The aim is to locate the pressure for which CF4 (C2/c) has a lattice parameter c of 8.1926 Å, accurate to 0.0300 Å, and unnamed-code calculations at the rVV10 level serve this purpose. It should be kept in mind that the available settings are limited to 0, 1, 2, 3 and 4 GPa.

At 2 GPa, the initial calculation yields 7.7799 Å. The result so far was too low, and since pressure usually shortens the lattice parameters, the next run used 0 GPa, which gave 8.2034 Å. This value is within the tolerance of the target, so no further runs were needed, and the search was complete after two runs. Between the calculated settings, exactly 8.1926 Å would correspond to roughly 0.05 GPa.